**Selecting among point defects in crystals that contain aluminium by substitution energy**

There are 15 point defects in crystals that contain aluminium to choose from. The aim is a substitution energy of 2.991 eV, within 0.300 eV. Candidates are calculated one after the other with PBEsol in VASP.

The table below gives the change in volume per atom for each candidate. These values come from earlier calculations.

| candidate | crystal structure | defect | change in volume (%) |
|---|---|---|---|
| AlGa5PN5 | R3 | Sn-doped, cell of 24 atoms | 3.2 |
| AlPt3 | P4/mbm | Pd-doped, cell of 32 atoms | -0.1 |
| Ti3AlCo4 | Im-3m | Ge-doped, cell of 32 atoms | 0.1 |
| NaZrAl4 | Pm | In-doped, cell of 24 atoms | 1.8 |
| GaAlN2 | Cm | P-doped, cell of 24 atoms | 5.8 |
| AlAg | R-3m | Cu-doped, cell of 32 atoms | -1.0 |
| Al2GaInO6 | P-3m1 | Sn-doped, cell of 40 atoms | 3.7 |
| AlGaIn2O6 | R3 | Hg-doped, cell of 40 atoms | 3.7 |
| Al6Co | I4/mmm | Mn-doped, cell of 35 atoms | 0.7 |
| Al5Ni2 | P6_3/mmc | Pt-doped, cell of 28 atoms | 2.5 |
| Al4CuRh | I422 | Mn-doped, cell of 24 atoms | 0.5 |
| AlCuO2 | R-3m | Li-doped, cell of 28 atoms | 0.1 |
| Ti2NbAl9 | C2/m | Ga-doped, cell of 36 atoms | -0.2 |
| Al5GaN6 | P31m | Si-doped, cell of 36 atoms | 4.8 |
| TiAl4Cu | I4/mmm | Ni-doped, cell of 24 atoms | -0.6 |

We use a rule from earlier results for point defects in crystals that contain aluminium. In these crystals, the substitution energy mostly rises with the change in volume per atom. So a larger change in volume per atom points to a higher substitution energy.

We start with Li-doped AlCuO2. The calculation gives -1.938 eV.

This result is too low. A crystal with a larger change in volume per atom is tried next. That is Sn-doped Al2GaInO6, with a change in volume per atom of 3.7 %. It gives 5.849 eV.

A linear estimate suggests a change in volume per atom of about 2.4 %. No remaining candidate is closer to this than Pt-doped Al5Ni2, at 2.5 %. The calculation gives -0.652 eV.

A straight line through the last two results puts the target at a change in volume per atom of about 3.2 %. Among the remaining candidates, Sn-doped AlGa5PN5 comes nearest, at 3.2 %. It gives 2.704 eV.

This crystal meets the target within the tolerance. No further candidates are needed.